Finding the biaxial strain in the (001) plane that gives AlGaIn2As3P (Cm) a target minimum direct gap

For AlGaIn2As3P (Cm), the goal is a minimum direct gap of 0.216 eV within 0.010 eV, and LDA calculations in SIESTA 5.4.2 are used to find the biaxial strain in the (001) plane that achieves it. The crystal structures used here had been relaxed beforehand with a different method, PBEsol. Only the settings -1.2, 0, +1.2 and +2.4 % were available for the calculations, and any answer must be drawn from them.

Starting at 0 %, the calculation returns 0.403 eV. This is too high, and a single run does not show which way to go, so a second run is made at -1.2 %. It gives 0.431 eV. Reversing direction after the last step moved away from the target, a run at +1.2 % gives 0.356 eV. The previous step moved toward the target without reaching it, so we continue to +2.4 %, which yields 0.214 eV. The result falls within the tolerance, which ends the search after four runs. Between the calculated points, a value of exactly 0.216 eV would correspond to about +2.38 %.